Finding the pressure that gives TaAsCl (R3m) a chosen lattice parameter c

Using PBE+D3(BJ) in VASP 6.6.1, we look for the pressure that gives TaAsCl (R3m) a lattice parameter c of 41.6673 Å, within 0.0500 Å. Calculations are available only at the following settings: 0, 0.5, 1 and 2 GPa.

The search starts at 0 GPa, where the calculation gives 42.2261 Å. The value so far is too high. Since pressure usually shortens the lattice parameters, the next setting lies on the side that corrects this, and it is 0.5 GPa. It gives 41.9166 Å. A linear estimate from the last two runs places the target near 0.90 GPa. We take the nearest available setting, 1 GPa, and obtain 41.6811 Å. This is close enough to the target, and no further run is needed.